Calculations with PBEsol in GPAW are used to find the biaxial strain in the (010) plane at which the volume per atom of Ti4Pb2O9F2 (C2/m) matches 12.51 Å³, with a tolerance of 0.03 Å³. Runs were possible at -2, -1, 0, +1 and +2 % only, and the discussion below is confined to these settings.

Beginning at −1 %, the first run returns 12.18 Å³.

At +1 %, the calculation gives 12.50 Å³. This setting was selected because the preceding value was too low and because stretching a crystal usually gives it more volume. With this result, the target of 12.51 Å³ is met within the tolerance, and the search concludes after two runs.